Out of 10 crystals of space group I4mm, which one comes to a net spin moment per atom of 0.72 μB, within 0.05 μB? We check the candidates one after another with PBE in SIESTA 5.4.2.

The table below collects the density of states near the Fermi level of each candidate, taken from earlier calculations.

| candidate | DOS within 0.2 eV of the Fermi level (states/eV per atom) |
|---|---|
| SrCo2SeC | 0.79 |
| K2OsBrCl5 | 0.62 |
| Co3Ni2W2 | 1.06 |
| SrCaIrO4 | 0.47 |
| SrVCdO4 | 0.34 |
| SrVZnO4 | 0.50 |
| Co3Ni2Pd2 | 1.30 |
| CoCuPt | 0.93 |
| MnFeNi | 1.35 |
| Fe2Co3Ni2 | 0.95 |

Among crystals of space group I4mm, a higher density of states near the Fermi level has mostly gone together with a larger net spin moment per atom in earlier results. That helps decide which candidate to try. Fe2Co3Ni2 goes first, and its net spin moment per atom comes out at 1.63 μB. That is too high, so the next pick has a lower density of states near the Fermi level: SrVCdO4, at 0.34 states/eV per atom. It gives 0.13 μB. The linear estimate from the last two results is a density of states near the Fermi level of about 0.58 states/eV per atom. That makes K2OsBrCl5, with 0.62 states/eV per atom, the nearest remaining match, and it gives 0.22 μB. That falls short of the target, which points to a higher density of states near the Fermi level. The choice is CoCuPt, with a density of states near the Fermi level of 0.93 states/eV per atom, and it comes out at 0.72 μB. That matches the target of 0.72 μB, so this crystal is the one the search was after.